**Screening crystals that contain oxygen by volume per atom**

The target is a volume per atom of 11.0 Å³ with a tolerance of 0.5 Å³, among 12 crystals that contain oxygen. Calculations use PBE in the unnamed plane-wave code, one candidate at a time.

The mean atomic mass of each candidate is already known:

```
candidate,structure,mean atomic mass (u)
CsZnSbO3,R3m,61
TiHO,Pmmm,22
SnO2,P4/mmm,50
AlO2,P1,20
Al2W2O,P6/mmm,88
Si3O2,P4/mmm,23
TiO3,Pmmn,24
ZrO2,P2_1/c,41
Rb4O,Pm-3m,72
Hf2O,P-31m,124
Mg2CdO3,C2/m,35
CaInO6,Fm-3m,31
```

Earlier calculations on crystals that contain oxygen show mean atomic masses and volumes per atom rising mostly together: a higher mean atomic mass tends to come with a larger volume per atom. The search relies on this. SnO2 is calculated first and gives 12.1 Å³. The last result is above the target, so Mg2CdO3 follows, whose mean atomic mass of 35 u is lower. It yields 11.0 Å³. That matches the target of 11.0 Å³, and the search among the crystals stops here.